Finding the pressure at which SrCaSi (Pnma) reaches a target band gap

To answer at which pressure the band gap of SrCaSi (Pnma) reaches 0.635 eV within 0.020 eV, runs with r2SCAN in the unnamed code are carried out. Only the settings 0, 2, 4 and 8 GPa were available for the runs.

First, 0 GPa is tried, giving 0.714 eV. A value that is too high at an end of the range leaves just one direction to go. So the search moves to 2 GPa. This run gives 0.633 eV. This is within the tolerance, so the search ends here. Exactly 0.635 eV would follow, by interpolation between the runs, at about 1.95 GPa.